## Search among crystals that contain gallium for a target formation energy

Our aim was to identify, among 11 crystals that contain gallium, a crystal with a formation energy of -0.139 eV/atom to within 0.030 eV/atom. Each candidate's formation energy was calculated in turn with r2SCAN in VASP. As a starting point, the mean nearest-neighbour distance of each candidate, obtained in earlier calculations, is given in the table below.

| candidate | mean nearest-neighbour distance (Å) |
|---|---|
| Ga4GeSb2Te (Cm) | 2.546 |
| Al2Ga5In3Sb10 (Pm) | 2.681 |
| Ga2InAsN2 (Cm) | 2.073 |
| AlGa3Ag4Se8 (C2) | 2.471 |
| GaAlAs2 (R-3m) | 2.639 |
| AlGaPN (Cm) | 2.054 |
| Al2GaIn5S8 (C2) | 2.460 |
| AlGaIn2S6 (R3) | 2.421 |
| Li2GaBiO4 (P-3m1) | 1.886 |
| AlGa3SbAs3 (Pmm2) | 2.480 |
| Ga4B2SbAsP4 (C222) | 2.251 |

Among crystals that contain gallium, a larger mean nearest-neighbour distance has generally gone together with a higher formation energy in earlier results, so the search was steered accordingly. Our starting point was Ga2InAsN2, for which the calculation gave -0.271 eV/atom. The result was too low. We therefore chose a candidate with a larger mean nearest-neighbour distance, Ga4B2SbAsP4 with 2.251 Å, and obtained -0.136 eV/atom. With this result the sought crystal had been found, and no further candidates were examined.